The goal is the pressure that brings the mean nearest-neighbour distance of MgAg (CsCl type) to 2.8235 Å, within 0.0050 Å. We calculate with r2SCAN in VASP. Runs exist only at the following settings: 0, 2.5, 5 and 10 GPa.

A first run at 0 GPa returns 2.8575 Å. Because the value is too high and pressure usually brings the atoms closer together, the search chooses 5 GPa next. That run returns 2.8003 Å. A straight line through the last two runs reaches the target at about 3.0 GPa. The nearest available setting is 2.5 GPa, which gives 2.8268 Å. This lies within the tolerance, so the search stops.

This table collects the runs described so far and keeps their order of execution.

| pressure (GPa) | mean nearest-neighbour distance (Å) |
|---|---|
| 0 | 2.8575 |
| 5 | 2.8003 |
| 2.5 | 2.8268 |